This experiment searches 13 crystals that contain arsenic for a volume per atom of 13.3 Å³, with a tolerance of 0.7 Å³. The volume per atom of each candidate is obtained separately with PBE in GPAW. Already available for all candidates is the mean atomic mass, tabulated below.

```
candidate           mean atomic mass (u)
AlInSbAs (P3m1)                       85
NiAs2O6 (P-31m)                       34
Al2FeCoAs2 (R-3m)                     53
AlGa4Sb3As2 (Imm2)                    82
Be2SiGeAs2P2 (P1)                     41
Zn3As2 (Pn-3m)                        69
AlGaIn2As4 (Fmm2)                     78
SbAs (CsCl type)                      98
NiAs (zinc blende)                    67
BeGeAs2 (I-42d)                       58
Sn4SbAs3 (Pm-3m)                     103
BaPbAsI (Pmm2)                       137
Cd2AsCl (R-3m)                        84
```

For crystals that contain arsenic, previous results show that the volume per atom is mostly larger where the mean atomic mass is higher. The next candidate is chosen with this in mind.

The calculation of Zn3As2, as first candidate, yields 21.0 Å³.

Since the value lies above the target, Be2SiGeAs2P2 is chosen for its lower mean atomic mass of 41 u. Its result is 18.6 Å³.

Too high. Moving to a lower mean atomic mass, the search takes NiAs2O6, whose mean atomic mass is 34 u, and obtains 10.2 Å³.

Search concluded without a match. On the results so far and the selection rule, the sought crystal should have a mean atomic mass between 34 u and 41 u, yet none of the remaining candidates falls within that interval. The closest value obtained was that of NiAs2O6, at 10.2 Å³.